Finding the wanted band gap among crystals of three elements

Among 14 crystals of three elements, I look for one with a band gap of 2.268 eV, within 0.100 eV, calculating one candidate at a time with r2SCAN in VASP.

The formation energy of each candidate is known from earlier calculations and appears in the table below.

| candidate | formation energy (eV/atom) |
|---|---|
| Fe3SO6 (R3) | -1.24 |
| HgCdSe2 (P4/mmm) | -0.37 |
| YTaO4 (I-4m2) | -3.50 |
| SnPb5Se6 (C2/m) | -0.63 |
| Zr2CN4 (P-3m1) | -1.35 |
| TiNbSi4 (C2/m) | -0.47 |
| AlIn3O6 (R3) | -2.19 |
| ScGaO3 (R3m) | -2.69 |
| ZnSn3S4 (P3m1) | -0.46 |
| Hf3VO8 (Cm) | -3.54 |
| AlAuTe2 (P-3m1) | -0.11 |
| Hg2SeS (R-3m) | -0.07 |
| YScO3 (I4/mcm) | -3.70 |
| CaSn2O5 (C2/c) | -2.16 |

The choice follows a trend from earlier results for crystals of three elements: a higher formation energy mostly comes with a smaller band gap. I start with Fe3SO6, which gives 0.000 eV. That is too low, so I take a crystal with a lower formation energy next: YTaO4, whose formation energy is -3.50 eV/atom. It gives 3.015 eV. A linear estimate places the target at a formation energy near -2.94 eV/atom. Among the remaining crystals, ScGaO3 with -2.69 eV/atom is closest. It gives 2.654 eV. Going by a straight line through the last two results, the target lies near a formation energy of -1.82 eV/atom. The closest remaining candidate is CaSn2O5, at -2.16 eV/atom, which gives 2.242 eV. It falls within the tolerance, so this crystal is the one, found after four runs.